The formation energy of crystals that contain lithium: locating a crystal with a wanted value

The task is to find which of 12 crystals that contain lithium has a formation energy of -1.06 eV/atom, within 0.04 eV/atom. For this, the formation energy of one candidate after another is calculated with PBEsol, using SIESTA 5.4.2. The table below gives the mean nearest-neighbour distance for each candidate, as obtained in earlier calculations.

```
candidate,structure,mean nearest-neighbour distance (Å)
LiCu2Si,Heusler,2.4587
Li2InPTe,P4/mmm,2.5974
Li4Mg4Bi3As,P-43m,2.8124
LiBi2,Cmcm,3.2464
LiTeH,Pmc2_1,2.0727
Li5MoAs2N,P4/mmm,2.2254
Li3Au,Fm-3m,2.6822
LiS,P6_3/mmc,2.3812
Li2TaAgO4,P-6m2,2.0015
Li3ZnSn,R3m,2.7041
CaLi2,I4/mmm,3.1500
Li3La,P4/mmm,3.1551
```

The choice of candidates can be guided by earlier results for crystals that contain lithium. In those, the formation energy was mostly higher when the mean nearest-neighbour distance was larger.

1. A value of -1.70 eV/atom is obtained for Li2TaAgO4, the first candidate.
2. A larger mean nearest-neighbour distance should bring the value up, so Li2InPTe is chosen, with 2.5974 Å. Its result is -0.49 eV/atom.
3. From the last two results, a straight line suggests a mean nearest-neighbour distance of about 2.3167 Å. The candidate closest to this is LiS, with 2.3812 Å, and a value of -1.04 eV/atom is found.

This result lies within the tolerance, and the search among the crystals is stopped here after three runs.